At which biaxial strain in the (0001) plane does the in-plane stress of Ga4C3 (R-3m) reach 3.35 GPa, within 0.70 GPa? We answer this with HISS calculations in the unnamed code. We can run calculations at -1.6, -0.8, +0.8 and +1.6 %, and at no other settings.

Our first run is at -0.8 % and gives -3.83 GPa.

It is well established that more stretching needs more tensile stress. With the current value too low, the sensible next choice is +0.8 %, and it yields 3.55 GPa. This meets the tolerance, and the search ends here, having taken two runs in total.